Among 11 crystals that contain carbon, one with a formation energy of −1.790 eV/atom within 0.070 eV/atom is sought. Each candidate is calculated separately using PET-OMAD-S in UPET. Values of the volume per atom from earlier calculations are available for the candidates and are summarised below.

\begin{tabular}{lrr}
\hline
candidate & structure & volume per atom (Å³) \\
\hline
TaSi3SnC3 & Pmm2 & 14.397 \\
Si2GeSn2C3 & R3m & 15.524 \\
MgZrOs2C4 & P4mm & 11.890 \\
HfTa3C2 & C2/m & 14.092 \\
Nb8C5N & Cmmm & 12.229 \\
Ti2CS & P6\_3/mmc & 12.085 \\
ZrTaC2 & P4/nmm & 11.724 \\
Hf4CN3 & C2/c & 11.581 \\
Nb3CN & R3m & 12.472 \\
TlCN2 & P6\_3/mmc & 16.492 \\
Ta4Ge3C & P-43m & 20.788 \\
\hline
\end{tabular}

For crystals that contain carbon, earlier results indicate that the formation energy is mostly higher when the volume per atom is larger. This rule guided the next choice.

Starting with Ta4Ge3C, the calculated formation energy is 0.681 eV/atom.

Since the value is too high, the next candidate should have a smaller volume per atom. Nb8C5N (12.229 Å³) is chosen and gives −0.731 eV/atom.

Too high a value calls for a smaller volume per atom. The next candidate, Hf4CN3 with 11.581 Å³, gives −1.761 eV/atom.

This crystal is therefore the one that was looked for.